At what share of Lu replaced by Sc does Lu2AlGaO6 (R3) reach a band gap of 4.274 eV, within 0.009 eV? I worked it out with PBE calculations in VASP. The only settings I can do runs at are 0, 25, 50 and 75 %.

I started at 25 % and got 4.219 eV. This is below the target, but one run isn't enough to know where to go, so the second run was at 0 %, giving 4.168 eV.

The straight line through the last two results hits the target around 52 %. The closest setting is 50 %, and that gives 4.271 eV. This is close enough to 4.274 eV, so no further runs were needed.